The aim is to find, among 15 crystals of space group R-3m, a crystal whose formation energy is −2.82 eV/atom within 0.10 eV/atom. We calculate one candidate after another, using SevenNet-0+D3(BJ) in SevenNet. The table below gives the volume per atom for each candidate, as obtained in earlier calculations.

```
candidate    volume per atom (Å³)
LiAlO2                        8.0
ZnSiN2                        8.6
Cs2CdSe2O6                   18.9
Rb2Sn2O3                     23.0
AgHF2                        14.0
TiSiO4                       20.4
Sb2Te2Se                     29.8
Sc4AlN5                      10.5
RbNaF2                       17.0
GaGeTe                       28.1
Cs2CdTe2O6                   20.2
Cs2CdS2O6                    17.3
In4SiGe3O14                  10.5
K2Sn2O3                      21.1
CdCl2                        25.4
```

For crystals of space group R-3m, earlier results suggest that the formation energy is mostly higher where the volume per atom is larger. We let this guide the search.

We start with RbNaF2, which gives −2.70 eV/atom.

That is too high, so next comes a crystal with a smaller volume per atom: AgHF2, whose volume per atom is 14.0 Å³. It gives −1.26 eV/atom.

The rule of thumb fails for AgHF2, whose result lies further from the target. So the volume per atom is not all that counts. We continue. To bring the result down, we choose ZnSiN2, whose volume per atom is smaller at 8.6 Å³. The calculation gives −0.57 eV/atom.

ZnSiN2 takes us further from the target, which the rule of thumb does not predict. The volume per atom alone does not decide the outcome, so the search goes on. To bring the result down, we choose LiAlO2, whose volume per atom is smaller at 8.0 Å³. The calculation gives −2.87 eV/atom.

This is the crystal we were looking for, and the search ends here.